The goal is to find the shear strain between [110] and [001] at which the band gap for ZnS (zinc blende) comes to 2.636 eV, within 0.010 eV. I ran r2SCAN calculations in the unnamed code at several settings. We can only run at 0, +2.25, +4.5 and +6.75 %, which means the closest match among those is the best we can report.

I started at +4.5 % and got 2.551 eV.

That falls short of the target. To find the direction, the second run is at +2.25 %, giving 2.634 eV.

That sits within the tolerance of the target, so no further runs are needed. Total: two runs.